Among 11 sheets that contain iron, we seek one whose net spin moment per atom equals 0.74 μB within 0.04 μB. The net spin moment per atom is computed with PBE in SIESTA, for a single candidate per run. The following table gives, for each candidate, the mean nearest-neighbour distance as found in earlier calculations.

```
candidate,mean nearest-neighbour distance (Å)
MnFeBr4,2.665
NbFeS4,2.351
CrFeBr6,2.535
FeCuCl4,2.431
Fe2AsI,2.537
FeBr2,2.635
FeCl2,2.479
CrFeO4,1.902
FeCoO4,1.883
FeNiO4,1.881
FeI2,2.835
```

Among sheets that contain iron, a larger mean nearest-neighbour distance mostly goes with a larger net spin moment per atom, as earlier results show. We use this to choose which candidate to calculate.

The first calculation, for FeCuCl4, gives 0.83 μB.

Too high. The next candidate should have a smaller mean nearest-neighbour distance, so we take CrFeO4, whose mean nearest-neighbour distance is 1.902 Å. Result: 0.74 μB.

This value matches the target of 0.74 μB, so the crystal is the one sought, and we stop here.